To find the biaxial strain in the (001) plane at which In4SbAs2P (Pmm2) had a strain normal to the plane of −2.7 %, within 0.3 %, a series of LDA calculations was run in CP2K 2026.2. The calculations were restricted to the settings -2.4, -1.2, +1.2 and +2.4 %, and no other values were accessible.

The first run, at +1.2 %, gave −1.4 %. At this stage the result was too high. It is known that a crystal that is stretched in a plane usually gets thinner across it, so the search moved to +2.4 %. There the value was −2.8 %. Since this fell within the tolerance, the search stopped after two runs.